Which of 13 crystals of space group Cm has a minimum optical phonon frequency of 22.0 cm⁻¹, within 5.0 cm⁻¹? The minimum optical phonon frequency is calculated with PET-OMAD-S in UPET 0.3.1, one candidate at a time.

The mean nearest-neighbour distance of each candidate is known from earlier calculations. The values are listed below.

| candidate | mean nearest-neighbour distance (Å) |
|---|---|
| Pt2Sn2SeS7 | 2.420 |
| Si4GeSn | 2.392 |
| In2Ag2Sb | 2.910 |
| TiTa2Nb2C5 | 2.184 |
| Au2HgSnSe3S | 2.447 |
| GaIn3Te3Se | 2.921 |
| AlB5As3N3 | 1.721 |
| AlIn4As5 | 2.565 |
| WMoAs2P2 | 2.362 |
| SiSnC | 1.900 |
| Si3GeSn2 | 2.446 |
| Cd6HgTe6Se | 2.762 |
| TiSn3Se4S4 | 2.538 |

Earlier work on crystals of space group Cm shows a trend. A larger mean nearest-neighbour distance mostly comes with a lower minimum optical phonon frequency. The next candidate is chosen with this in mind.

The first candidate is Pt2Sn2SeS7. Its minimum optical phonon frequency comes out at 66.0 cm⁻¹.

The value exceeds the target. A larger mean nearest-neighbour distance is called for. Cd6HgTe6Se has 2.762 Å and gives 20.6 cm⁻¹.

This crystal meets the target of 22.0 cm⁻¹. No more candidates need testing.